Target: a minimum direct gap of 5.196 eV, within 0.090 eV. Candidates: 11 crystals that contain lithium. Method: LDA in GPAW, one candidate per run. The crystal structures were relaxed beforehand with r2SCAN.

The following table gives the mean atomic mass of each candidate, known before the search.

| candidate | structure | mean atomic mass (u) |
|---|---|---|
| Li3NbO4 | Pnma | 22.2 |
| LiInSe2 | I-42d | 69.9 |
| Li4HgP2 | R-3m | 41.5 |
| LiGaO2 | Pna2_1 | 27.2 |
| LiInS2 | I-42d | 46.5 |
| Li2HfTeO6 | R3 | 41.6 |
| Li2CdSnS4 | I-42m | 46.7 |
| LiInO2 | I4_1/amd | 38.4 |
| Li2ScBiS4 | C2/m | 49.5 |
| LiMg2InS4 | I-42m | 37.3 |
| Li2GaInS4 | I-42m | 40.8 |

Among crystals that contain lithium, a higher mean atomic mass has mostly gone with a smaller minimum direct gap in earlier results. The search uses this as a guide.

First, LiInS2 is calculated. Result: 2.009 eV. Below target, so the next candidate is Li3NbO4, with a lower mean atomic mass of 22.2 u. It gives 5.148 eV. This matches 5.196 eV within the tolerance. The search ends here.